Among 8 crystals that contain rubidium, we look for a density of 3.634 g/cm³, with a tolerance of 0.050 g/cm³. The density is calculated with PBEsol in the unnamed code, one crystal after another.

The mean atomic mass is already known for every candidate and is listed below.

| candidate | structure | mean atomic mass (u) |
|---|---|---|
| Cs5RbI6 | P-3m1 | 125.95 |
| RbSrCO3F | P-6m2 | 36.01 |
| Cs3RbPb4Br12 | Pm | 113.59 |
| RbBiF6 | R-3 | 51.05 |
| RbS2 | I4/mmm | 49.86 |
| Cs3RbF4 | Pm-3m | 70.02 |
| RbSbF6 | R-3 | 40.15 |
| Rb4VGaF12 | P-3m1 | 38.36 |

In earlier results for crystals that contain rubidium, a higher mean atomic mass usually came with a higher density. The search makes use of this.

1. We start with Cs5RbI6, which gives 3.841 g/cm³.
2. Since the value is too high, we move to Cs3RbPb4Br12, which has a lower mean atomic mass (113.59 u). The result is 5.210 g/cm³.
3. With Cs3RbPb4Br12, we moved away from the target, which the rule of thumb did not predict. The mean atomic mass alone does not decide the outcome. The search continues. We need a lower value, so we choose RbSbF6 with its lower mean atomic mass of 40.15 u. It gives 3.954 g/cm³.
4. Too high, so we pick a lower mean atomic mass. For RbSrCO3F, with 36.01 u, we get 3.655 g/cm³.

The search ends here, since this crystal is the one sought.